**Matching a target band gap within a set of crystals that contain oxygen**

We want to find, among 8 crystals that contain oxygen, one with a band gap of 5.126 eV (within 0.200 eV). Each candidate is calculated in turn using MS2 in GPAW. Here is the mean atomic mass of every candidate, which is already available.

| candidate | structure | mean atomic mass (u) |
|---|---|---|
| TiSiO4 | F-43m | 23.3 |
| ZrSiO4 | F-43m | 30.6 |
| NiO | rock salt | 37.3 |
| HfSiO4 | F-43m | 45.1 |
| InAgO2 | R-3m | 63.7 |
| GaCuO2 | P6_3/mmc | 41.3 |
| TiPbSO2 | P4/mmm | 63.8 |
| GeO2 | P4_12_12 | 34.9 |

Earlier results for crystals that contain oxygen suggest that a higher mean atomic mass usually goes with a smaller band gap, and we use that to guide the choice. The first candidate is InAgO2, with a band gap of 0.305 eV. The value is below the target. A crystal with a lower mean atomic mass is needed, so I took ZrSiO4 (mean atomic mass of 30.6 u), and it gives 5.232 eV. That is within tolerance, so this crystal is the answer to the search.